## The electron affinity of WMoTe4 (single layer) and the biaxial strain in its plane that delivers it

We set out to find which biaxial strain in its plane gives WMoTe4 (single layer) an electron affinity of 3.885 eV, within 0.020 eV, by calculating with PBE in Quantum ESPRESSO. Any answer has to come from a short list, since runs are available at -2.4, -1.2, 0, +1.2 and +2.4 % and nowhere in between.

We begin at 0 %, which yields 3.739 eV.

Too low, then. Since one result says nothing about the direction of change, a further run follows at +1.2 %, producing 3.886 eV.

That is within the tolerance, so the search stops here.

If we interpolate between the runs, the setting for exactly 3.885 eV is about +1.19 %.